Search among sheets that contain tellurium for a target energy above the bulk

Search over 9 sheets that contain tellurium for an energy above the bulk of 0.35 J/m², to within 0.02 J/m². Calculations: r2SCAN+D3(BJ) in VASP, one crystal at a time.

The candidates and their layer spacings, known from earlier runs:

```
candidate      form  layer spacing (Å)
WMoTeSe3   2 layers              6.564
GaIn3Te4   2 layers              8.831
TaTeS      2 layers              6.585
W2TeSe2S   2 layers              6.726
PdPtTeS    3 layers              6.315
VTe2       4 layers              6.699
Ga2TeSe    3 layers              8.287
MoTeS      3 layers              6.608
MoTe2      2 layers              7.093
```

Guide for the search: among sheets that contain tellurium, the layer spacing and the energy above the bulk have mostly moved in opposite directions in earlier results, a larger layer spacing going with a lower energy above the bulk.

Started with MoTeS. Its energy above the bulk comes out at 0.69 J/m².

Result above target. Next candidate GaIn3Te4, whose layer spacing of 8.831 Å is larger. It gives 0.25 J/m².

A straight line through the last two results puts the target at a layer spacing of about 8.326 Å. Nearest of those left is Ga2TeSe, at 8.287 Å, and it gives 0.27 J/m².

Result below target. Next candidate MoTe2, whose layer spacing of 7.093 Å is smaller. It gives 0.43 J/m².

Search closed without a match. Going by the results so far and the rule used to guide the search, the crystal sought should have a layer spacing between 7.093 Å and 8.287 Å, but none of the untried candidates falls in that range. Closest result: Ga2TeSe, at 0.27 J/m².